Here is how I searched 13 films with (010) faces that contain silicon for a work function of 4.397 eV, within 0.040 eV. The runs used PBEsol in the unnamed plane-wave code, one candidate at a time.

The table lists the mean nearest-neighbour distance of every candidate. These values come from earlier calculations.

```
candidate	crystal structure	film	mean nearest-neighbour distance (Å)
NiPtSiGe(010)	P2_1/m	5.3 Å	2.305
Th2SiGe(010)	–	12 Å, Th at the surface	2.831
La3Lu2Pt10Si5Ge5(010)	–	11 Å, Lu at the surface	2.559
ZrTiSi4(010)	Amm2	7.2 Å	2.490
ZrTiSi2(010)	Pmc2_1	10.3 Å	2.505
TaWSi2As2(010)	–	8 Å, As at the surface	2.606
Ti2TaSi3(010)	–	12 Å, Ta at the surface	2.623
TiPdSi2(010)	Pmc2_1	14.3 Å	2.425
Ni2Pd3PtSi3(010)	Amm2	21.1 Å	2.344
VW2Si6(010)	C2/m	6.7 Å	2.515
CoNi2PtSi4(010)	–	12 Å, Co at the surface	2.259
Si4Ge3SnC2(010)	Cm	5.5 Å	2.046
VCo2WSi2(010)	Pmc2_1	13.6 Å	2.318
```

Among films with (010) faces that contain silicon, a larger mean nearest-neighbour distance mostly goes with a smaller work function. That guides the choice here.

Th2SiGe(010) came first, with a result of 3.448 eV. The value was too low, so the next candidate needed a smaller mean nearest-neighbour distance. TiPdSi2(010) has 2.425 Å. Its result was 4.721 eV. A straight line through the last two results puts the target at a mean nearest-neighbour distance of about 2.528 Å. Of those left, VW2Si6(010) comes nearest, at 2.515 Å. It gave 4.349 eV. A straight line through the two latest results hits the target at a mean nearest-neighbour distance of about 2.503 Å. The best match left is ZrTiSi2(010), at 2.505 Å, and it gave 3.796 eV. ZrTiSi2(010) went the wrong way, despite the rule of thumb. Mean nearest-neighbour distance clearly isn't the whole story. The search continued. To bring the value up, we go to a crystal with a smaller mean nearest-neighbour distance: ZrTiSi4(010), at 2.490 Å. This gives 4.400 eV. That matches 4.397 eV within the tolerance. This is the one. It took five runs.